**Setting the band gap of LaTaSiGeO8 (I-4m2) by adjusting the biaxial strain in the (100) plane**

For LaTaSiGeO8 (I-4m2), I determine with PBEsol calculations in GPAW 26.7.0 the biaxial strain in the (100) plane at which the band gap comes to 2.923 eV within 0.020 eV. For this question I was limited to -1.5, -0.75, 0, +0.75 and +1.5 %.

At -1.5 %, the first calculation yields 3.113 eV. I began at an extreme of the setting range and obtained a value above the target. That left settings on one side only, and I continued with -0.75 %, which yielded 3.104 eV. The change was in the right direction yet too small. I move further, to 0 %, and obtain 3.090 eV. The last step helped but did not go far enough. A run further on, at +0.75 %, yields 2.971 eV. The last step went in the right direction but not far enough, so I continue to +1.5 %. This gives 2.850 eV. I could not find a setting that reaches 2.923 eV within the tolerance. The neighbouring settings +0.75 % and +1.5 % bracket the target, yet both miss it. I report +0.75 % as the closest, at 2.971 eV, and a straight line between the two results crosses the target at roughly +1.05 %.